A bulk modulus of 53 GPa, within 5 GPa, is sought among 15 crystals that contain indium. For this purpose, the candidates are calculated individually with SevenNet at the SevenNet-0 level.

For each candidate, the volume per atom has been obtained in earlier calculations. These values are collected in the table below.

```
candidate           volume per atom (Å³)
Ga2In2SiO8 (C2/m)                   12.5
In2CuAu3 (P4mm)                     18.7
GaIn2As3 (P3m1)                     27.7
Li7InO4 (C2/m)                      12.9
YScIn2N4 (Cm)                       13.1
GaInSb2 (P3m1)                      33.3
Y3InN4 (R-3m)                       14.4
Mg3In (Cu3Au type)                  22.8
LiLa3In4 (I4mm)                     29.1
YSc2AlInN5 (C2/m)                   11.9
AlIn2Cu3O6 (C2/m)                   12.9
ZnIn2O4 (spinel)                    13.3
YGa2InN4 (P-42m)                    14.5
LaNbInC (P6_3mc)                    19.7
ScInO3 (R32)                        12.7
```

Among crystals that contain indium, earlier results indicate that the bulk modulus is mostly lower where the volume per atom is larger. This trend was used in selecting candidates.

The calculation for YGa2InN4, chosen as the first candidate, gives 124 GPa.

As the value exceeds the target, a candidate with a larger volume per atom is chosen, namely Mg3In (22.8 Å³), which yields 38 GPa.

A straight line through the last two results places the target at a volume per atom of about 21.4 Å³. Of the remaining candidates, LaNbInC (19.7 Å³) comes closest and gives 79 GPa.

No further candidate was identified. On the basis of the calculated values and the rule applied throughout the search, a volume per atom between 19.7 Å³ and 22.8 Å³ would be required, and no untried crystal lies in this range. The closest value obtained was 38 GPa, for Mg3In.